The task is to find, among 10 crystals with the rock-salt structure, one with a transverse speed of sound of 4.0 km/s within 0.1 km/s. Each candidate is calculated in turn with PBEsol in VASP 6.6.1. Given data: the volume per atom of every candidate, taken from earlier calculations.

\begin{tabular}{lr}
\hline
candidate & volume per atom (Å³) \\
\hline
PbSe & 28.42 \\
TaB & 11.88 \\
TaC & 10.97 \\
InAs & 22.59 \\
InP & 20.33 \\
AgBr & 22.82 \\
NaH & 13.75 \\
NiSe & 14.73 \\
InN & 12.57 \\
NaF & 12.40 \\
\hline
\end{tabular}

Among crystals with the rock-salt structure, a larger volume per atom has mostly gone with a lower transverse speed of sound in earlier results, so the search uses this as a guide.

First comes InP. Its transverse speed of sound is 2.6 km/s. To bring the value up, TaC is taken next, since its volume per atom is smaller (10.97 Å³). The result is 3.9 km/s. The search therefore ends here, after two runs, with the crystal that reaches 4.0 km/s.